At which share of Se replaced by Te does the density of Zr2SeN2 (P6_3/mmc) reach 6.55 g/cm³, within 0.02 g/cm³? PET-OMAD-S calculations in UPET 0.3.1 are used to find out. Only 0, 25, 50, 75 and 100 % can be used as settings for the runs.

We start at 0 % and obtain 6.43 g/cm³.

At the end of the range, the first run fell short of the target. That leaves the settings on one side only. With 25 %, the result is 6.54 g/cm³.

With the result this close to 6.55 g/cm³, within the tolerance, no further runs are needed. The search took two runs.